# Tuning the volume per atom of CdGe2SnO7 (C2) by strain along [100] under uniaxial stress

At what strain along [100] under uniaxial stress does the volume per atom of CdGe2SnO7 (C2) reach 12.893 Å³, within 0.007 Å³? Calculations with r2SCAN in VASP were used to find out. Bear in mind that we can only look at -2, -1, 0, +1 and +2 %, since those are the settings for which runs can be done here.

At 0 %, the starting point, the result is 12.960 Å³. The value so far is too high. Since stretching a crystal usually gives it more volume, the next setting to try is −1 %, which gives 12.924 Å³. A straight line through the last two runs reaches the target at about −1.9 %. The nearest available setting is −2 %, which gives 12.891 Å³. That is close enough to the target of 12.893 Å³, and the search ends.